The aim is to find the share of Ge replaced by Si at which GeO2 (Pbcn) has a band gap of 1.9 eV, within 0.2 eV. Method: PBEsol in CP2K 2026.2. Before these calculations, each structure was relaxed with r2SCAN. The available settings are 0, 25, 50, 75 and 100 %, and no others can be run.

Starting at 100 % gives 5.7 eV. Starting at the extreme setting left a value that is too high. Every remaining setting lies on one side. The next run uses 50 % and gives 3.4 eV. A straight line through the last two runs reaches the target at about 17 %. The nearest available setting is 25 %, which gives 2.6 eV. A straight line through the two latest runs points to about 3 %. The run at 0 %, closest to it, gives 1.9 eV. This is within the tolerance of the target, so the search ends.

The runs, in the order in which they were carried out, are as follows.

| share replaced (%) | band gap (eV) |
|---|---|
| 100 | 5.7 |
| 50 | 3.4 |
| 25 | 2.6 |
| 0 | 1.9 |